The task: find the strain along [110] under uniaxial stress at which Ba2SnO4 (I4/mmm) has a refractive index at 193 nm of 2.35, within 0.01. We use PBEsol in VASP 6.6.1 for each run. Pick from -1, 0, +1 and +2 %. Those are the only settings we can run.

First run: at 0 %, we get 2.32. We are below the target, but one run gives no direction. The second run, at +2 %, gives 2.25. A straight line through the last two points meets the target at roughly -0.9 %. So we try -1 % next. The result is 2.35. That is within the tolerance, so the search stops here.

Below is a list of every run just described, kept in the order they were carried out.

| strain (%) | refractive index at 193 nm |
|---|---|
| 0 | 2.32 |
| 2 | 2.25 |
| -1 | 2.35 |